The question is which pressure brings the density of Ni2Ge (P6_3/mmc) to 9.191 g/cm³, within 0.010 g/cm³. Calculations with PBEsol in SIESTA answer it. The available settings are 0, 1.5, 3, 4.5 and 6 GPa. No others can be run.

At 0 GPa, the first result is 9.126 g/cm³. The value so far is too low. It is known that pressure raises the density. This points to 3 GPa. The run there gave 9.249 g/cm³. A straight line through the last two results points to roughly 1.6 GPa. The next run uses 1.5 GPa, the nearest setting. It yields 9.189 g/cm³. This matches the target within the tolerance. The search ends here.